Search among sheets that contain bromine for a given ionisation energy

This search covers 11 sheets that contain bromine. It seeks an ionisation energy of 7.3 eV (tolerance 0.1 eV) and calculates it with HSE06 in VASP 6.6.1 for one candidate at a time. The structures used here were relaxed with PBE+D3(BJ) in advance.

The table lists the band gap of every candidate, taken from earlier calculations.

| candidate | form | band gap (eV) |
|---|---|---|
| ZrBrN | single layer | 2.64 |
| CdBr2 | 3 layers | 4.18 |
| Mg2BrCl3 | 2 layers | 6.76 |
| Nb3Br8 | 2 layers | 0.32 |
| AuBr | 2 layers | 2.67 |
| TiBrN | single layer | 1.62 |
| MoTe4Br | 2 layers | 1.43 |
| NbSe2Br2 | single layer | 2.01 |
| MgGeBr6 | single layer | 2.62 |
| NbIBrO | 2 layers | 1.82 |
| MgBr2 | single layer | 6.06 |

The choice is guided by earlier results for sheets that contain bromine: where the band gap is larger, the ionisation energy is mostly higher as well.

1. Calculated first, NbSe2Br2 has an ionisation energy of 5.9 eV.
2. That is too low, so a crystal with a larger band gap is next: AuBr, at 2.67 eV. It gives 6.0 eV.
3. To bring the value up, CdBr2 follows, whose band gap of 4.18 eV is larger. Result: 8.0 eV.

After three runs, the search stops without a result. The results so far and the rule behind the search put the band gap of the wanted crystal between 2.67 eV and 4.18 eV. No untried candidate lies in that range. The closest result was CdBr2, with 8.0 eV.